Using UPET with PET-OMat-S+D3(BJ), candidates from 8 crystals of space group R3c are calculated one by one until one has a formation energy of −0.6228 eV/atom within 0.0300 eV/atom.

Earlier calculations give the mean nearest-neighbour distance of each candidate:

```
candidate  mean nearest-neighbour distance (Å)
Au3SbS3                                 2.3634
AlInS3                                  2.4174
Na3SbS3                                 2.6176
Ag3SbS3                                 2.4333
Cu3SbS3                                 2.2736
GaInS3                                  2.4187
ZnSnS3                                  2.4435
AlInSe3                                 2.5604
```

For crystals of space group R3c, a larger mean nearest-neighbour distance has mostly gone with a lower formation energy in earlier results. The choice is guided by that. With ZnSnS3 as the starting point, the result is −0.5304 eV/atom. With the value too high, AlInSe3 is tried next for its larger mean nearest-neighbour distance of 2.5604 Å. Result: −0.6151 eV/atom. This crystal is the one sought, matching −0.6228 eV/atom. The search ends after two runs.